Setting the mean nearest-neighbour distance of Al12CuRu (Amm2) by means of pressure

At which pressure does the mean nearest-neighbour distance of Al12CuRu (Amm2) come to 2.56 Å, within 0.01 Å? The search answers this with PET-OMat-S calculations in UPET. Calculations are available only at 0, 2.5, 5 and 10 GPa.

The search starts at 0 GPa. The result is 2.58 Å. A result that is too high calls for a change of setting. The change is chosen because pressure usually brings the atoms closer together. 2.5 GPa is taken next. It yields 2.56 Å. The target of 2.56 Å is reached within the tolerance. The search ends after two runs.